# Which of the crystals of space group P-43m has the wanted band gap

Here, 14 crystals of space group P-43m are candidates, and the task is to find one whose band gap is 1.07 eV, within 0.10 eV. Band gap is calculated for each in turn with PBE0 in PySCF. Before these calculations, all structures were relaxed with PBEsol. Below, the known mean atomic mass is given for each candidate.

| candidate | mean atomic mass (u) |
|---|---|
| In4BiP3 | 95.15 |
| Si3Ge5 | 55.93 |
| Cd4TeSe3 | 101.77 |
| Hg4Te3Se | 158.02 |
| NbAu3Se4 | 124.96 |
| ScAl3N4 | 22.74 |
| Al4Sb3As | 68.52 |
| Si3C5 | 18.04 |
| Cd4Te3Se | 113.93 |
| Hg4Se3S | 133.92 |
| Si3Sn5 | 84.73 |
| Hg4TeS3 | 128.27 |
| Hg4Te3S | 152.15 |
| NbCu3S4 | 51.47 |

The choice is guided by earlier results for crystals of space group P-43m: those with a higher mean atomic mass mostly have a smaller band gap.

1. The search begins with Hg4Se3S, which gives 0.00 eV.
2. In4BiP3 follows, as its mean atomic mass of 95.15 u is lower and the last result was too low. The result is 0.78 eV.
3. The last two results, joined by a straight line, suggest a mean atomic mass near 80.74 u. Next is Si3Sn5 (84.73 u), the closest remaining, with 1.05 eV.

Here the result falls within the tolerance, identifying this crystal as the one looked for.